Screening crystals of three elements for a target band gap

Which of 12 crystals of three elements has a band gap of 3.32 eV, within 0.10 eV? The band gap is calculated for one candidate at a time, with HSE06@PBE in GPAW. Before these calculations, the structures had been relaxed with PBEsol.

The following table lists the candidates with their mean atomic mass, known beforehand.

```
candidate         structure  mean atomic mass (u)
ZrSi2N4              P2_1/m                    29
MgAl2O4              spinel                    20
LiZnAs         half-Heusler                    49
AgPS3                  C2/m                    47
Ca2SeS               P4/mmm                    48
SnSiO4                 Pmmm                    35
CdAl2O4              spinel                    33
MgZnO2                 Fmm2                    30
MgGeN2                 R-3m                    31
Al3GaSb4              P-4m2                    80
MgAgF3     cubic perovskite                    38
MgHg2S3                P3m1                    87
```

Earlier results for crystals of three elements show a trend. Those with a higher mean atomic mass mostly have a smaller band gap. We use this to guide the choice.

1. The search begins with SnSiO4. Its band gap is 3.66 eV.
2. This is too high, so the next candidate has a higher mean atomic mass: MgAgF3, with 38 u. It gives 4.08 eV.
3. MgAgF3 does not follow the rule of thumb. Its result lies further from the target, which shows that the mean atomic mass is not all that counts. The search continues. Since the value is too high, we move to a higher mean atomic mass. The candidate is Ca2SeS (48 u), which gives 3.23 eV.

The result is close enough to the target of 3.32 eV. This crystal is the answer, found after three runs.